Using PBEsol in VASP 6.6.1, we searched for the biaxial strain in the (10-10) plane at which TaC (P-62m) has a mean nearest-neighbour distance of 2.135 Å, within 0.001 Å. Only -3, -2, -1 and 0 % are available as settings for the runs.

Starting at 0 %, we obtain 2.157 Å.
The current result is too high. Because stretching a crystal usually moves its atoms apart, the search moved to -1 %, which gave 2.148 Å.
The linear estimate is -2.4 %. The nearest setting we can use is -2 %. It gives 2.141 Å.
A straight line through the last two runs points to about -2.9 %. The run at -3 %, the nearest setting, gives 2.135 Å.
This meets the target within the tolerance. The search required four runs.